# Target density for Ti3WC4 (R-3m): search over biaxial strain in the (0001) plane

For Ti3WC4 (R-3m), we look for the biaxial strain in the (0001) plane at which the density equals 7.60 g/cm³ to within 0.02 g/cm³. Each run uses PBEsol in VASP 6.6.1. Runs are possible only at -2, -1, 0, +1 and +2 %, so the answer is limited to these settings.

At -1 %, the first result is 7.92 g/cm³. The value so far is too high. Since stretching a crystal usually lowers its density, the next run moves to +1 %. It gives 7.71 g/cm³.

A straight line through the last two runs reaches the target at about +2.0 %. The nearest available setting is +2 %, which gives 7.60 g/cm³. With this, the target is met and the search is complete.